At which pressure does the volume per atom of Cd3HgTe4 (P-43m) come to 32.4 Å³, within 0.2 Å³? We find out with Stillinger-Weber in LAMMPS. We can run the calculation only at 0, 2, 4 and 8 GPa.

The search starts at 0 GPa, with a result of 33.9 Å³. Physics points the way here: pressure lowers the volume per atom. With the value too high, we pick 4 GPa. The result is 31.2 Å³.

The last two runs give a linear estimate of about 2.2 GPa. We choose 2 GPa, the closest setting, and find 32.5 Å³. This is close enough. We end the search here.